# Picking a crystal from crystals that contain tellurium to match a set volume per atom

I want to find, among 13 crystals that contain tellurium, one with a volume per atom of 35.756 Å³ within 0.600 Å³. Each candidate is calculated separately with PET-MAD-S 1.6 in UPET. I use the known mean atomic mass of the candidates, given in the following table.

| candidate | structure | mean atomic mass (u) |
|---|---|---|
| CdPb2Te2Se | P3m1 | 143 |
| GeBi2Te2Se2 | R-3m | 129 |
| GaCuTeSe | P3m1 | 85 |
| Sn6Te2Se3S | C2/m | 103 |
| Rb2YTe2F | Cmmm | 89 |
| PbTe | NiAs type | 167 |
| TeSO6 | R-3 | 32 |
| ReMoTe2S2 | Imm2 | 100 |
| GeTe | R3m | 100 |
| In2CdTe4 | I-42m | 122 |
| Ge2SnTe2S | Cm | 92 |
| Ag2HgSiTe4 | I-42m | 119 |
| Zn2TeSe | R3m | 84 |

Among crystals that contain tellurium, a higher mean atomic mass has mostly gone with a larger volume per atom in earlier results, and this guides my choice.

1. I begin with Ge2SnTe2S and get a volume per atom of 27.586 Å³.
2. To bring the value up I need a higher mean atomic mass, so I calculate GeBi2Te2Se2 (129 u) and find 28.583 Å³.
3. Too low. I move to a higher mean atomic mass and choose PbTe (167 u), which gives 35.469 Å³.

That matches the target of 35.756 Å³ within the tolerance, so I stop here.